# Search among crystals that contain sulfur for a set band gap

Which of these 11 crystals that contain sulfur has a band gap of 0.7 eV, within 0.1 eV? We calculate the band gap one candidate at a time, using PBEsol in GPAW with local orbitals. Structures were not relaxed in these runs. They had been relaxed earlier with PBE.

The search starts from the known mean atomic mass of each crystal, listed here.

| candidate | structure | mean atomic mass (u) |
|---|---|---|
| NaLiNbSbS6 | R3 | 43.7 |
| CaBeS4 | P2_1/c | 29.6 |
| Pb2Te2SeS | C2/m | 130.1 |
| Ge2Te2SeS | C2/m | 85.2 |
| Pb3TeSeS | P3m1 | 143.4 |
| Pb2SeS | P4/mmm | 131.4 |
| SrBeS4 | P2_1/c | 37.5 |
| MgBeS4 | P2_1/c | 26.9 |
| LiNbS2 | P6_3/mmc | 41.0 |
| PbS | rock salt | 119.6 |
| Hf2Te2SeS | C2/m | 120.5 |

Earlier results on crystals that contain sulfur are used here. In that group, the band gap is mostly smaller where the mean atomic mass is higher.

1. The first run is on CaBeS4. It gives 1.8 eV.
2. Too high. Next is a crystal with a higher mean atomic mass: PbS, at 119.6 u. It gives 0.4 eV.
3. Below target. Next candidate: Ge2Te2SeS, whose mean atomic mass is lower at 85.2 u. Result: 0.0 eV.
4. Ge2Te2SeS breaks the rule of thumb. Its result is further from the target, so the mean atomic mass alone is not enough. The search continues. To bring the value up I chose SrBeS4, with a lower mean atomic mass (37.5 u). It gives 0.7 eV.

This is the crystal in question, and the search is done.